### Selecting among crystals that contain zirconium by their volume per atom

Our target is a volume per atom of 20.53 Å³, within 0.40 Å³, among 12 crystals that contain zirconium. Candidates are calculated one at a time with BEEF-vdW in VASP 6.6.1.

The table below gives the mean atomic mass of each candidate, which is known beforehand.

| candidate | mean atomic mass (u) |
|---|---|
| Zr5CdPb3 (P6_3/mcm) | 132.2 |
| ZrHf3O8 (P1) | 62.9 |
| ZrSe (WC type) | 85.1 |
| ZrTa4 (I4/m) | 163.0 |
| ZrO2 (P4_2/nmc) | 41.1 |
| Zr10ZnCdPb6 (P-31m) | 129.6 |
| Zr6TeSe5 (P-62m) | 89.1 |
| ZrHf2C3 (I4/mmm) | 80.7 |
| ZrNiSi2 (Pmn2_1) | 51.5 |
| Zr3Te2Se (Cmcm) | 101.3 |
| Zr2TeSe (Amm2) | 97.3 |
| Zr2HfW3N6 (P3) | 83.0 |

In earlier results for crystals that contain zirconium, candidates with a higher mean atomic mass mostly also had a larger volume per atom, so we let the mean atomic mass steer the search.

For Zr10ZnCdPb6, the first candidate, we obtain 22.91 Å³.

The result exceeds the target, which points to a lower mean atomic mass. We therefore take Zr3Te2Se (101.3 u) and obtain 23.02 Å³.

Contrary to the rule of thumb, Zr3Te2Se takes us further from the target. The mean atomic mass evidently does not decide everything, and the search goes on. Being above the target, this calls for a candidate with a lower mean atomic mass. Zr2HfW3N6, at 83.0 u, gives 11.84 Å³.

Following a straight line through the previous two results, the target lies at a mean atomic mass of about 97.2 u. We therefore take Zr2TeSe, whose mean atomic mass of 97.3 u is closest among the rest, and obtain 22.32 Å³.

A straight line through the last two results puts the target at a mean atomic mass of about 94.9 u. Of the candidates left, Zr6TeSe5 comes nearest, with 89.1 u, and it gives 20.93 Å³.

This is close enough to 20.53 Å³ to satisfy the tolerance, and we take this crystal as the result.